### Target effective electron mass among crystals that contain cadmium

Among 9 crystals that contain cadmium, one with an effective electron mass of 0.085 mₑ (tolerance 0.008 mₑ) is sought. Each candidate is calculated in turn with SCAN in GPAW 26.7.0. Before these calculations, the structures were relaxed using r2SCAN.

Earlier calculations give the band gap of each candidate:

| candidate | band gap (eV) |
|---|---|
| CdZnS2 (P-4m2) | 1.8 |
| CaMg2CdS4 (Cm) | 3.0 |
| CaMg2CdSe4 (Cm) | 2.4 |
| ZnCdSe2 (P3m1) | 1.1 |
| CaMg2CdO4 (Cm) | 2.2 |
| ZnCdO2 (P3m1) | 0.3 |
| CdPbSeS (P3m1) | 0.8 |
| ZnCdTe2 (P3m1) | 1.0 |
| CaMg2CdTe4 (Cm) | 2.2 |

Guide: for crystals that contain cadmium, earlier results show a larger effective electron mass mostly where the band gap is larger. First: CaMg2CdS4, giving 0.276 mₑ. To come down, the search turns to a smaller band gap: ZnCdSe2 (band gap 1.1 eV) yields 0.102 mₑ. Too high. Next is ZnCdTe2, whose band gap is smaller (1.0 eV). Result: 0.089 mₑ. This is the crystal sought. The search took three runs.